**A search among crystals of three elements for a chosen transverse speed of sound**

This search aimed to find, among 11 crystals of three elements, one whose transverse speed of sound came within 0.09 km/s of 1.76 km/s. Each candidate was calculated in turn with PET-OMAD-S using UPET 0.3.1. For each candidate, the mean nearest-neighbour distance from earlier calculations is collected in the table below.

```
candidate         structure  mean nearest-neighbour distance (Å)
LuTlS2                 R-3m                                2.795
La4As3P               Pm-3m                                3.055
CoNi3Si8              Pm-3m                                2.307
Hf3TiN4               Pm-3m                                2.217
Al8Ru3Os               Immm                                2.581
Ni3Pb2O2               R-3m                                2.103
HfPbO3     cubic perovskite                                2.225
Ba2TeSe              P4/mmm                                3.384
Sc7GaN8               P-6m2                                2.116
Al3Co2Rh              P-3m1                                2.455
Ga4Sb3P                Amm2                                2.506
```

For crystals of three elements, a larger mean nearest-neighbour distance had mostly coincided with a lower transverse speed of sound in earlier results, so candidates were selected with this in mind. The calculation for Hf3TiN4, the first candidate, gave 3.58 km/s. The value exceeded the target, and La4As3P, whose mean nearest-neighbour distance of 3.055 Å was larger, was calculated next. It gave 1.71 km/s. This was the crystal that had been sought, and the search ended there.